## Search among crystals of four elements for a target elastic constant C12

Sought: one of 14 crystals of four elements with an elastic constant C12 of 73 GPa, within 4 GPa. Candidates are calculated one at a time with PET-OMat-S in UPET.

For each candidate, the volume per atom from earlier calculations is:

<table>
<tr><th>candidate</th><th>volume per atom (Å³)</th></tr>
<tr><td>ScAl3Ga2N6 (P3m1)</td><td>11.7</td></tr>
<tr><td>ZrHf2TiN4 (I4/mmm)</td><td>11.3</td></tr>
<tr><td>ZnPb2TeSe2 (P-3m1)</td><td>27.8</td></tr>
<tr><td>MgTiTlAg (F-43m)</td><td>19.7</td></tr>
<tr><td>Li2BiSbO6 (P4/m)</td><td>12.5</td></tr>
<tr><td>CoCuAgSn (F-43m)</td><td>15.5</td></tr>
<tr><td>LuScMn2O6 (P-3m1)</td><td>11.9</td></tr>
<tr><td>VSi2BiO8 (I-4m2)</td><td>11.4</td></tr>
<tr><td>YMgAuSn (F-43m)</td><td>22.9</td></tr>
<tr><td>RbYMo2O6 (P4/mmm)</td><td>13.2</td></tr>
<tr><td>Hf6SiSnB (P-6)</td><td>19.1</td></tr>
<tr><td>Ga2InB3N6 (P3m1)</td><td>9.4</td></tr>
<tr><td>V3Zn3Ga2N2 (P-4m2)</td><td>14.1</td></tr>
<tr><td>ScNbInC (P-6m2)</td><td>17.1</td></tr>
</table>

Within crystals of four elements, earlier results show volume per atom and elastic constant C12 mostly moving in opposite directions, a larger volume per atom with a lower elastic constant C12. This guides the search. The search starts with YMgAuSn, which gives 58 GPa. The result lies below the target, so MgTiTlAg is tried next, as its volume per atom is smaller (19.7 Å³). It gives 65 GPa. Drawing a straight line through the two most recent results points to a volume per atom of roughly 16.0 Å³. Among the candidates left, CoCuAgSn lies closest, at 15.5 Å³, and its calculation returned 112 GPa. Following a linear estimate, the target should lie at a volume per atom of about 19.0 Å³. No remaining crystal is closer to this than Hf6SiSnB, at 19.1 Å³. Its result is 74 GPa. The result is within the tolerance. This crystal is the one sought, found after four runs.